Goal: find, among 16 crystals that contain tin, a crystal with an effective hole mass of 0.649 mₑ, within 0.080 mₑ. We run PBEsol in VASP 6.6.1 on one candidate at a time. From earlier calculations we already know the band gap for every candidate. The table lists them.

```
candidate,structure,band gap (eV)
HfSn3O8,I-42m,1.767
Si7SnC8,Pm,1.422
Na2BeSnSe4,I-42m,0.296
PtSn3SeS7,R3m,0.703
Sr2SnO4,I4/mmm,2.802
HfSn3S8,R-3m,0.611
Si10Ge5Sn,P1,0.359
ZrHf6SnO16,Amm2,3.922
HfSnSO2,P4/mmm,0.623
GeSnO4,Pmn2_1,0.972
Cs4Sn3PbI12,Im-3m,0.379
CeSnO4,C2/c,1.872
TiSnO4,C2,2.288
MgSn2Br6,P-31m,1.567
MgScGaSnN4,Pm,1.220
Mg2SiSnN4,Ama2,0.814
```

In crystals that contain tin, the trend from earlier results is that the effective hole mass is mostly larger where the band gap is larger. We'll let that guide the choice.

Starting with Cs4Sn3PbI12, the result is 0.039 mₑ. Since the result is below the target, we pick Si7SnC8 with its larger band gap of 1.422 eV. That gives 0.646 mₑ. This one meets the target of 0.649 mₑ within the tolerance, which makes it the crystal we were after.